The question is which of 12 crystals of space group I4mm has a density of 5.65 g/cm³, within 0.20 g/cm³. I calculated candidates one at a time using PBE in VASP. I had the mean atomic mass for every candidate beforehand. Here it is:

| candidate | mean atomic mass (u) |
|---|---|
| Ti2CoCu3W2 | 89.1 |
| AlCuPtRu2 | 97.5 |
| Ba4BiSb | 146.7 |
| TaW4Si9Ge | 82.8 |
| Zr3Hf2CN4 | 69.9 |
| VWO5 | 45.0 |
| VW4Si9Ge | 74.1 |
| La3LuCl4O4 | 66.5 |
| CaCuSnO4 | 40.9 |
| NbW4Si9Ge | 76.9 |
| LaYCdO4 | 57.7 |
| CaYAlO4 | 31.4 |

Earlier results for crystals of space group I4mm show that those with a higher mean atomic mass mostly have a higher density. I used this to guide the choice.

The search starts at TaW4Si9Ge, whose density is 9.78 g/cm³. That is too high, so next is a crystal with a lower mean atomic mass: CaYAlO4, with 31.4 u. It gives 4.55 g/cm³. From a linear estimate over the last two runs, the mean atomic mass should be about 42.2 u. The closest remaining candidate is CaCuSnO4 at 40.9 u, which gives 5.61 g/cm³. This crystal is the match, and the search is finished after three runs.